Among 12 crystals that contain boron, one is sought whose effective electron mass equals 0.360 mₑ to within 0.020 mₑ. Candidates are calculated one by one with r2SCAN+D3(BJ) in VASP. The band gap of each candidate is known from earlier calculations and is listed below.

| candidate | structure | band gap (eV) |
|---|---|---|
| InBPN | P-6m2 | 0.44 |
| InBPN | R3m | 0.32 |
| B3PN2 | Amm2 | 1.03 |
| BN | wurtzite | 5.71 |
| Al2B2P3N | Fmm2 | 0.35 |
| B2PN | Amm2 | 1.16 |
| AlGaBN3 | Cm | 1.96 |
| GaBN2 | P-6m2 | 1.67 |
| InBAsN | P-6m2 | 0.65 |
| B4PN3 | R-3m | 2.93 |
| GaB4As2N3 | Cm | 0.97 |
| Al4B4PN7 | Pmm2 | 1.84 |

The choice is guided by earlier results for crystals that contain boron. In these, a larger band gap mostly accompanies a larger effective electron mass. B4PN3 is calculated first and gives an effective electron mass of 0.702 mₑ. To bring the value down, a candidate with a smaller band gap is taken: Al2B2P3N, at 0.35 eV. The result is 0.360 mₑ. The target was 0.360 mₑ. This crystal meets it within the tolerance, so the search stops here.